The search looked for a band gap of 3.1 eV, within 0.2 eV, among 8 crystals that contain tantalum. Each candidate was calculated in turn in VASP at the G0W0@PBEsol level. All crystals were taken in structures that had already been relaxed with r2SCAN.

The candidates are listed below with their known mean atomic mass.

```
candidate     structure  mean atomic mass (u)
TaV           CsCl type                   116
TaC             WC type                    96
TaNbAl2O8            Cm                    38
TaC           rock salt                    96
K2TaNbO6         P4/mmm                    45
TaIrSn     half-Heusler                   164
Ta3NbO10             P1                    57
TaIrSi     half-Heusler                   134
```

Earlier results for crystals that contain tantalum showed that those with a higher mean atomic mass mostly had a smaller band gap, and this guided the choice of candidates.

1. The first candidate was TaC (WC type), whose band gap came out as 0.0 eV.
2. To raise the value, K2TaNbO6 (P4/mmm) was calculated next, its mean atomic mass being 45 u and thus lower. The result was 2.8 eV.
3. Taking a linear estimate through the two latest results, the target corresponded to a mean atomic mass of about 40 u. TaNbAl2O8 came nearest with 38 u and gave 5.8 eV.

After three runs, the search ended without a match. The results so far and the rule that guided the search placed the mean atomic mass of the wanted crystal between 38 u and 45 u, but none of the untried candidates fell in that range. The closest result was that of K2TaNbO6 (P4/mmm), at 2.8 eV.